This section describes a search for the strain along [010] under uniaxial stress at which the calculated density of Ni5AuSn2 (Amm2) equals 11.35 g/cm³ within 0.01 g/cm³. All runs used PBEsol as implemented in GPAW 26.7.0. Runs are available at -4.5, -3, -1.5 and 0 % and at no other settings.

The first run, at 0 %, gives 11.24 g/cm³.

The current value is too low. As stretching a crystal usually lowers its density, the appropriate next setting is −3 %, and this yields 11.35 g/cm³.

This lies within the tolerance, and the search ends here.